At which biaxial strain in the (001) plane does the band gap of GaP (zinc blende) reach 2.152 eV, within 0.010 eV? Calculations with G0W0@PBE in ABINIT answer this. All calculations use structures relaxed earlier with PBEsol. Calculations are available only at 0, +0.5, +1 and +1.5 %.

The first run, at +1.5 %, gives 1.920 eV.
The first run used an extreme setting and gave a value that is too low, which leaves settings on one side only. The next is +0.5 %, giving 2.067 eV.
By a straight line through the last two results, the target lies at about −0.08 %. Run at the nearest setting, 0 %: 2.150 eV.
The result is within the tolerance, so the search stops here, after three runs.